## Target minimum optical phonon frequency in crystals that contain lithium

Among 11 crystals that contain lithium, the target is a minimum optical phonon frequency of 62.17 cm⁻¹ to within 5.00 cm⁻¹. Calculations use r2SCAN in GPAW 26.7.0 and treat one candidate at a time. The mean atomic mass of each candidate is known in advance:

| candidate | mean atomic mass (u) |
|---|---|
| Li2CdSiTe4 (I-42m) | 83 |
| LiIn3 (Cu3Au type) | 88 |
| LiPd2Ge (Heusler) | 73 |
| LiInSe2 (P-4m2) | 70 |
| LiMg2Pt (Heusler) | 63 |
| LiAl2Pt (Heusler) | 64 |
| LiAl3 (Cu3Au type) | 22 |
| LiMgAgSn (F-43m) | 64 |
| LiGa3 (Cu3Au type) | 54 |
| LiAlAg2 (P4/mmm) | 62 |
| Li2MgPb (Heusler) | 61 |

Within crystals that contain lithium, earlier results link a higher mean atomic mass to a lower minimum optical phonon frequency in most cases. Candidates are chosen with this in mind. The search begins with LiMgAgSn, which gives 113.49 cm⁻¹. Above target, so the search moves to LiPd2Ge, with a higher mean atomic mass (73 u), and obtains 124.40 cm⁻¹. The result for LiPd2Ge moved away from the target, against the rule of thumb, so the mean atomic mass is not all that counts. The search continues. Since the value is above the target, the next candidate has a higher mean atomic mass: LiIn3 at 88 u, giving 60.65 cm⁻¹. This is the crystal the search was looking for.